The question is which of 12 crystals of three elements has a maximum zone-centre phonon frequency without LO shift of 907 cm⁻¹, within 20 cm⁻¹. I calculate the maximum zone-centre phonon frequency without LO shift with PET-OMAD-S+D3(BJ) in UPET, one candidate at a time. Earlier calculations give the mean nearest-neighbour distance for each candidate, as follows.

| candidate | structure | mean nearest-neighbour distance (Å) |
|---|---|---|
| MgZn2S3 | P3m1 | 2.32 |
| In5As2P3 | Imm2 | 2.54 |
| Cd2PI | P3m1 | 2.56 |
| ScInN2 | I4_1/amd | 2.21 |
| Ga2SbAs | P-4m2 | 2.49 |
| Zr3Si3N8 | P-6 | 1.82 |
| MgHfS3 | P4mm | 2.42 |
| SrTiO3 | cubic perovskite | 2.09 |
| HfSi7C8 | Pm | 1.88 |
| ZnSiN2 | R-3m | 1.97 |
| Al2SbAs | P-4m2 | 2.50 |
| Al4SbAs3 | R3m | 2.46 |

Earlier results for crystals of three elements show that those with a larger mean nearest-neighbour distance mostly have a lower maximum zone-centre phonon frequency without LO shift. This relation guides the choice among the candidates. Starting with SrTiO3, I obtain a maximum zone-centre phonon frequency without LO shift of 543 cm⁻¹. That is too low, so the next candidate should have a smaller mean nearest-neighbour distance. I chose HfSi7C8, whose mean nearest-neighbour distance is 1.88 Å. It gives 900 cm⁻¹. That matches the target of 907 cm⁻¹, and the search ends after two runs.